## Finding the pressure that gives WMoO6 (P4/mmm) the lattice parameter c we want

You wanted to know at which pressure WMoO6 (P4/mmm) has a lattice parameter c of 7.5786 Å, to within 0.0040 Å. I ran r2SCAN in VASP at several settings to find out. The setup allows runs at 0, 2.5, 5 and 7.5 GPa, but not at any other setting.

First I tried 5 GPa and got 7.5518 Å. With the current value too low, and given that pressure usually shortens the lattice parameters, the sensible next step was 2.5 GPa. It produced 7.5762 Å. Since that falls inside the tolerance, no further runs were needed. In total it took two runs.